The biaxial strain in the (001) plane at which WSiGe (I4mm) reaches a target Fermi velocity

Which biaxial strain in the (001) plane yields a Fermi velocity of 4.83 ×10⁵ m/s (within 0.01 ×10⁵ m/s) for WSiGe (I4mm)? We answer with PBE calculations in VASP. Runs are possible at -2, -1, 0, +1 and +2 %, and at no other setting.

A first run at -2 % returns 4.88 ×10⁵ m/s. The run at the extreme setting returns a value above the target. This leaves settings on one side only, and the next candidate there is -1 %. It yields 4.83 ×10⁵ m/s. We accept this result, since it falls within the tolerance around the target 4.83 ×10⁵ m/s. The search ends after two runs.